Strain along [100] under uniaxial stress as a control parameter for the volume per atom of ScAl2Ga3N6 (Cm)

It is to be determined at which strain along [100] under uniaxial stress the volume per atom of ScAl2Ga3N6 (Cm) reaches 11.587 Å³, within 0.006 Å³. This is answered by calculations with PET-OMAD-S in UPET 0.3.1. The available settings are limited to -0.75, 0, +0.75 and +1.5 %, and no runs are possible at other values.

The initial setting is 0 %, for which the calculation gives 11.510 Å³.

Because stretching a crystal usually gives it more volume and the current value is too low, +1.5 % is chosen for the next run. It yields 11.586 Å³.

The search therefore ends, the target of 11.587 Å³ having been reached within the tolerance after two runs.